The aim is a density of states near the Fermi level of 0.68 states/eV per atom (within 0.02 states/eV per atom) among 12 crystals of space group Cm that contain selenium. PBEsol calculations in GPAW treat one candidate at a time. Earlier calculations give the mean nearest-neighbour distance of each candidate, as listed below.

```
candidate     mean nearest-neighbour distance (Å)
Ca2Si2Te3Se3                                 2.59
Pt2Te3Se                                     2.63
PtGe4Te3Se2                                  2.75
Ca2Sn2Te3Se3                                 2.81
CuGe4Te3Se2                                  2.73
Mg2Sn2Te3Se3                                 2.72
Sr2Sn2Te3Se3                                 2.84
Fe3Ag3Se4                                    2.50
MgTiSe3                                      2.51
Fe3Cu3Se4                                    2.36
Ti2NiSe2S2                                   2.39
Ba2Sn2Te3Se3                                 2.88
```

For crystals of space group Cm that contain selenium, earlier results show that a larger mean nearest-neighbour distance mostly goes with a lower density of states near the Fermi level. This trend guides the choice of the next candidate.

The first candidate, CuGe4Te3Se2, gives a density of states near the Fermi level of 0.37 states/eV per atom.

A smaller mean nearest-neighbour distance is needed, and MgTiSe3 (2.51 Å) is calculated next, returning 0.21 states/eV per atom.

With MgTiSe3, the rule of thumb based on mean nearest-neighbour distance fails, and the result moves away from the target. The search continues. Since the value is too low, Fe3Cu3Se4 is tried next, having a smaller mean nearest-neighbour distance of 2.36 Å. It yields 0.68 states/eV per atom.

With this, the crystal sought is found after three runs.